### Setting the strain normal to the plane of ZrSnPb2O6 (P4mm) through the biaxial strain in the (110) plane

This workflow searches for the biaxial strain in the (110) plane that brings the strain normal to the plane of ZrSnPb2O6 (P4mm) to 0.8 % (tolerance 0.1 %). Each run is a PBEsol calculation in VASP 6.6.1. Runs are possible at -1, -0.5, +0.5 and +1 % and at no other setting.

We start at +0.5 %, which gives -0.4 %.

At this point the result is too low. It is known that a crystal that is stretched in a plane usually gets thinner across it, so the search moves to -0.5 %, obtaining 0.4 %.

The last two runs, joined by a straight line, point to about -1.00 %. Running at the nearest available setting, -1 %, gives 0.8 %.

The result is close enough to 0.8 %, and the search stops here after three runs.